**Reaching a target minimum direct gap in WS2 (P6_3/mmc) by varying the biaxial strain in the (0001) plane**

The question addressed by these PW91 calculations in GPAW 26.7.0 is at which biaxial strain in the (0001) plane the minimum direct gap of WS2 (P6_3/mmc) equals 2.054 eV, within a tolerance of 0.030 eV. Structural relaxation was carried out in advance with PBE+D3(BJ), and the values were calculated for those structures. Runs can be performed at -1.5, 0, +1.5 and +3 %, and at no settings in between.

The search begins at 0 %, with a result of 1.829 eV.

The value is below the target. Since one run alone does not indicate the direction, a second calculation follows at +3 %, yielding 1.468 eV.

From the last two runs, a linear estimate puts the target at about -1.9 %. The closest setting available is -1.5 %, and there the result is 2.048 eV.

At -1.5 %, the calculation gives 2.048 eV, which meets the target of 2.054 eV. In total, three runs were needed.